Among 11 crystals that contain indium, we want one with a density of states near the Fermi level of 0.36 states/eV per atom, give or take 0.01 states/eV per atom. The calculations use r2SCAN in VASP and treat one candidate per run.

We start from the mean nearest-neighbour distance of the candidates, taken from earlier calculations and collected in the table below.

```
candidate            mean nearest-neighbour distance (Å)
InB4N5 (R3m)                                      1.6366
LaInCu2Te2O2 (P4mm)                               2.4579
Sc2InB2N5 (Immm)                                  1.9087
InCuAg2 (Pmn2_1)                                  2.8234
AlInCo4B4 (Cmmm)                                  2.0010
InTe (rock salt)                                  3.1151
InAuSn3 (Cc)                                      2.8744
Ga2In2Te3Se (Pmm2)                                2.9165
In2Tl (P6/mmm)                                    3.1906
InCuAu2 (Heusler)                                 2.8074
InCu3PdBi (P-6m2)                                 2.6022
```

Earlier results for crystals that contain indium show that those with a larger mean nearest-neighbour distance mostly have a higher density of states near the Fermi level. This guides which candidate to try next.

1. The first candidate is In2Tl, and its density of states near the Fermi level comes out as 0.48 states/eV per atom.
2. The result is above the target. We move to a crystal with a smaller mean nearest-neighbour distance, InCuAu2 at 2.8074 Å, and obtain 0.25 states/eV per atom.
3. The linear estimate from the last two results is a mean nearest-neighbour distance of about 2.9907 Å. We take Ga2In2Te3Se, the nearest candidate left with 2.9165 Å, and obtain 0.39 states/eV per atom.
4. Drawing a straight line through the last two results, we expect the target near a mean nearest-neighbour distance of 2.8931 Å. The closest remaining candidate is InAuSn3 at 2.8744 Å, which gives 0.35 states/eV per atom.

Its result is within the tolerance, so the search stops here with this crystal as the answer.